A target effective electron mass among crystals of space group R3

Using SIESTA and AM05, the effective electron mass of 16 crystals of space group R3 is calculated one candidate at a time until a value of 0.471 mₑ within 0.050 mₑ is found.

The table below lists the band gap of each candidate, taken from earlier calculations.

```
candidate	band gap (eV)
Li2ZrMoO6	3.081
La2YScO6	4.404
Li2BiPO6	1.084
Mg2ZrGeO6	3.977
Ga2BN3	2.611
AlGa2InO6	2.418
Li2BiSbO6	1.336
Li2TaNbO6	3.380
MgHfBi2O6	2.895
MgSnBi2O6	2.911
LaY2ScO6	4.304
NaLiTaNbO6	3.075
Cd2SiSnO6	0.719
LaScAlBiO6	2.415
Li2BiAsO6	1.326
ZnCdSn2O6	1.083
```

The choice is guided by earlier results for crystals of space group R3, in which a larger band gap mostly came with a larger effective electron mass. The search starts with Cd2SiSnO6, which gives 0.194 mₑ. A larger band gap is sought because the last value is too low. The candidate Li2BiAsO6 (1.326 eV) is taken and gives 0.476 mₑ. This result is close enough to 0.471 mₑ, and the crystal is taken as the one sought. In total, two runs were made.